Goal: among 8 crystals that contain oxygen, find one with an effective electron mass of 0.450 mₑ within 0.030 mₑ. Each candidate is calculated in turn with revTPSS using VASP 6.6.1. Structures used here were relaxed beforehand with r2SCAN+rVV10. The band gap of each candidate is known from earlier calculations, as listed below.

| candidate | structure | band gap (eV) |
|---|---|---|
| MnH2O2 | P-3m1 | 0.54 |
| SnO | Cmce | 1.24 |
| CuCNO | Cm | 2.32 |
| CaH2O2 | P-3m1 | 4.54 |
| PbO | Pbcm | 2.01 |
| AgCNO | Cm | 2.30 |
| CdH2O2 | P-3m1 | 1.74 |
| MgH2O2 | P-3m1 | 4.76 |

The choice is guided by earlier results for crystals that contain oxygen: where the band gap is larger, the effective electron mass is mostly larger too.

Starting with MnH2O2 gives 0.384 mₑ. Too low. Turning to a larger band gap, the next candidate is SnO (1.24 eV), which gives 0.284 mₑ. This time the rule fails: SnO moves away from the target, so more than band gap is at play. The search proceeds. Since the result falls short of the target, CdH2O2 follows, with a larger band gap of 1.74 eV, and yields 0.310 mₑ. From the last two results, a straight line points to a band gap near 4.43 eV. Running CaH2O2, at 4.54 eV, gives 0.469 mₑ. With a result matching 0.450 mₑ, this crystal is the one looked for. It took four runs.